Finding the pressure at which MgTiO3 (R-3) reaches a target density

Using UPET with PET-OMAD-S+D3(BJ), we search for the pressure that gives MgTiO3 (R-3) a density of 4.13 g/cm³, accepting any result within 0.01 g/cm³ of this value. Within the present set of calculations, the setting can take only the values 0, 3, 6 and 9 GPa, and values in between are not accessible.

At 3 GPa, the starting point of the search, the result is 4.07 g/cm³.

As the current result is too low and pressure raises the density, the search continues on the side this indicates, with 9 GPa. That run gives 4.19 g/cm³.

The linear estimate from the last two runs places the target at roughly 6.0 GPa, so the next run is made at 6 GPa, the nearest setting available. It gives 4.13 g/cm³.

With this value inside the tolerance, the search is complete after three runs.

The runs described above are listed in the table below in the order in which they were carried out.

```
pressure (GPa)	density (g/cm³)
3	4.07
9	4.19
6	4.13
```